Selection of a crystal by mean nearest-neighbour distance among crystals of space group Pmmn

Among 10 crystals of space group Pmmn, one with a mean nearest-neighbour distance of 2.9932 Å (tolerance 0.0200 Å) is sought. Each candidate is calculated in turn at the PBEsol level in the unnamed code.

For all candidates the mean atomic mass is available in advance:

```
candidate,mean atomic mass (u)
Gd4BiSbO4,102.4
Sn2TeS,99.3
Ti3Sn,65.6
LiV2O5,23.6
Mg2CdWTe6,111.0
CuAg,85.7
Ag3Sn,110.6
CuPt,129.3
Pb2TeS,143.5
Nb2Se5,83.0
```

In earlier results for crystals of space group Pmmn, mean atomic mass and mean nearest-neighbour distance mostly increase together. Candidates are chosen accordingly. Ag3Sn is calculated first and gives 2.9215 Å. Too low. Moving to a higher mean atomic mass, the next run is Mg2CdWTe6 (mean atomic mass 111.0 u), with a result of 2.7599 Å. Mg2CdWTe6 moved the result away from the target. The mean atomic mass is evidently an incomplete guide, and the search continues. Since the value is below the target, CuPt is chosen next for its higher mean atomic mass of 129.3 u. It yields 2.5584 Å. The result for CuPt moved away from the target, contrary to the rule of thumb, so the mean atomic mass is not the only factor. The search continues. Since the value is below the target, Pb2TeS is chosen next for its higher mean atomic mass of 143.5 u. It yields 2.9947 Å. This is the required crystal. The search is complete after four runs.